Which of 13 crystals that contain arsenic has a shear modulus of 9 GPa, within 1 GPa? We calculate the shear modulus one candidate at a time with SevenNet-l3i5 in SevenNet. The candidates and their formation energies, known from earlier calculations, are listed below.

```
candidate	structure	formation energy (eV/atom)
In3As2P	I-4m2	-0.2332
AlGa2InSbAs3	Cm	-0.2919
Ga4In2AsP5	Cm	-0.3343
Ru2AsP	Pmc2_1	-0.3953
In5SbAs3P	R3m	-0.1906
GaInAsN	Pm	-0.0112
Cd2Ge2Bi2AsP	P1	0.0484
In3As2P	Imm2	-0.2408
In5As4P	R3m	-0.2298
Ga4In2SbAs4P	Pm	-0.2744
Li2BiAsF12	P-1	-2.3130
Y4AsClO4	C2/m	-2.9487
InTlAs2	P-4m2	-0.0515
```

The choice of candidates was guided by earlier results for crystals that contain arsenic, in which a higher formation energy mostly came with a lower shear modulus. We begin with Li2BiAsF12, which gives 13 GPa. To bring the result down, we choose a crystal with a higher formation energy, Ru2AsP at -0.3953 eV/atom, which gives 41 GPa. Against the rule of thumb, the step to Ru2AsP moved the result away from the target. The formation energy is therefore not all that matters, and we carry on. With the result too high, the search moves to Cd2Ge2Bi2AsP, whose formation energy of 0.0484 eV/atom is higher, and obtains 8 GPa. This crystal therefore meets the target of 9 GPa, which completes the search after three runs.